We look for the biaxial strain in the (0001) plane that brings the minimum optical phonon frequency of Ti (hcp) to 116.9 cm⁻¹, allowing a tolerance of 0.8 cm⁻¹. The calculations use PBEsol in VASP. Calculations are available only at -3.6, -2.4, -1.2 and 0 %, so the answer has to be one of these settings.

The search opens with a run at 0 %, which gives 126.5 cm⁻¹.

The first run used a setting at the end of the available range, and its result was too high. Only settings on one side therefore remain, and the next to try is −1.2 %, which gives 122.4 cm⁻¹.

The linear estimate from the last two runs is about −2.8 %. The nearest setting we can use is −2.4 %, giving 117.4 cm⁻¹.

We stop here, since 117.4 cm⁻¹ at −2.4 % lies within the tolerance. This took three runs.